Which of the crystals that contain palladium reaches the wanted Fermi velocity?

This report follows a search among 13 crystals that contain palladium. The target is a Fermi velocity of 7.4 ×10⁵ m/s within 0.2 ×10⁵ m/s, and we calculate each candidate with LDA in VASP 6.6.1. All structures have already been relaxed with PBE, and we use them as they are. The table below lists the mean atomic mass of each candidate, which is already known.

```
candidate,mean atomic mass (u)
CoPdRu2 (P4/mmm),91.87
MnNiPdPt (Pmmm),103.78
LaPd3 (Cu3Au type),114.54
MnFeNiPd (Pmmm),68.97
Mn2CoPd (P4/mmm),68.81
Pd2TeSe (P-6m2),104.85
CoNi2Pd (F-43m),70.68
FeCoPd2 (P4/mmm),81.90
MnCoCuPd (Pmm2),70.96
AuPdSn2 (P-3m1),135.20
FeCoPd2 (Pmmm),81.90
GaNiAgPd (Cm),85.68
MnCoNiPd (Pmm2),69.75
```

Among crystals that contain palladium, a higher mean atomic mass mostly goes with a higher Fermi velocity, according to earlier results. The search uses this to pick candidates.

For MnCoNiPd, the first candidate, we get 2.2 ×10⁵ m/s. To bring the value up, we take LaPd3, a crystal with a higher mean atomic mass of 114.54 u. The result is 7.3 ×10⁵ m/s. The result identifies this crystal as the one sought, which completes the search.